# Finding the biaxial strain in the (001) plane that gives GeSn (zinc blende) a chosen volume per atom

I want to find the biaxial strain in the (001) plane at which GeSn (zinc blende) has a volume per atom of 28.09 Å³, within 0.05 Å³. For this I use r2SCAN in GPAW. The runs I have available cover -1.6, -0.8, 0, +0.8 and +1.6 % and nothing in between.

Starting at +1.6 %, I find 29.16 Å³. The current result is too high. I use the fact that stretching a crystal usually gives it more volume, so 0 % is the natural next step. It gives 28.64 Å³. From a straight line through the two latest points I estimate about -1.69 %. So I run at -1.6 %, the nearest setting available, and find 28.10 Å³. This is near enough to 28.09 Å³, and the search is finished.